### A target bulk modulus among crystals of space group P2_1/m

Suppose we want a crystal with a bulk modulus of 43.2 GPa, give or take 0.5 GPa, among 8 crystals of space group P2_1/m. We calculate the bulk modulus of the candidates one by one with PBE+D3(BJ), using VASP. The following table gives, for each candidate, the volume per atom found in earlier calculations.

| candidate | volume per atom (Å³) |
|---|---|
| HfS3 | 19.84 |
| HfSeS | 23.02 |
| HfTiN2Cl2 | 17.89 |
| Al2SeS | 23.10 |
| PtSeS | 18.58 |
| TiS3 | 17.77 |
| In2SeS | 24.59 |
| GeSeS | 20.92 |

A useful guide here comes from earlier results for crystals of space group P2_1/m. In these, a larger volume per atom is mostly found together with a lower bulk modulus, and we chose candidates accordingly. The first candidate is HfSeS, and its bulk modulus comes out as 36.7 GPa. That is too low. The next candidate should have a smaller volume per atom, so we choose HfS3, with 19.84 Å³, and obtain 45.2 GPa. Drawing a straight line through the last two results, we expect the target near a volume per atom of 20.59 Å³. The closest remaining candidate is GeSeS (20.92 Å³), which yields 39.1 GPa. In all, three runs were made. Read together with the rule behind the search, their results put the volume per atom of the wanted crystal between 19.84 Å³ and 20.92 Å³. No remaining candidate has a volume per atom in that range, so the search ends without a result. The closest was HfS3, at 45.2 GPa.